## Locating the biaxial strain in the (010) plane at which W2MoSi6 (C2/m) reached the desired density

The question was at which biaxial strain in the (010) plane the density of W2MoSi6 (C2/m) would reach 8.68 g/cm³, within 0.01 g/cm³. Calculations with PBEsol in VASP were used to answer it. Only the settings -1, -0.5, 0, +0.5 and +1 % were open to calculation.

At 0 %, the first calculation yielded 8.74 g/cm³. The current result was too high. As stretching a crystal usually lowers its density, the setting was moved to +0.5 %, where the value came out at 8.67 g/cm³. Since the value was within the tolerance, the search concluded, having required two runs in all. Interpolated between the runs, the setting for exactly 8.68 g/cm³ came out at about +0.429 %.